Which biaxial strain in the (010) plane brings the band gap of Nb2O5 (Pbam) to 2.378 eV? We accept results within 0.009 eV. Each run is done with CP2K at the PBE level. The list of possible settings is fixed: -0.75, 0, +0.75 and +1.5 %. Runs at other settings are not possible.

Starting point: 0 %. This gives 2.439 eV.

We are above the target. With one point the direction is unclear, so the next run is at +1.5 %. It yields 2.316 eV.

From a linear estimate, the target lies at about +0.74 %. We pick +0.75 %, the nearest available setting, and get 2.379 eV.

The result falls within the tolerance. The search is done, with three runs in total.